The aim is to find, among 14 crystals that contain titanium, one with a Young's modulus of 494.3 GPa, within 10.0 GPa. Candidates are calculated one by one with PET-OMAD-S in UPET 0.3.1. Each candidate's volume per atom is already known from earlier calculations, as listed below.

```
candidate            volume per atom (Å³)
ZrTiPd2Si4 (Pm)                     15.38
TiMo (CsCl type)                    15.28
TiInAu2 (Heusler)                   17.62
Hf2TiC3 (Immm)                      11.52
Ti2WMoSi4 (Pmm2)                    14.30
TiNbSi4 (Amm2)                      14.25
TiTa2WSi4Ge4 (C222)                 14.71
Ti4Ta2NbMoC8 (Pm)                   10.33
Hf3TiB8 (P6/mmm)                     9.44
Ti3RuOs2 (P-3m1)                    14.27
TiAl2 (Cmcm)                        15.81
Ti2NbVSi8 (C222)                    13.62
Mg4TiN4 (P-43m)                     12.41
Ti2Al5Mo (P4/mmm)                   15.34
```

Earlier results for crystals that contain titanium suggest that a larger volume per atom usually comes with a lower Young's modulus. The search uses this.

For TiMo, the first candidate, the Young's modulus comes out as 50.7 GPa. Below the target. Ti4Ta2NbMoC8 has a smaller volume per atom, 10.33 Å³, and gives 396.9 GPa. Since the value is too low, Hf3TiB8 is tried next for its smaller volume per atom of 9.44 Å³. It gives 488.0 GPa. A match. Search finished after three runs.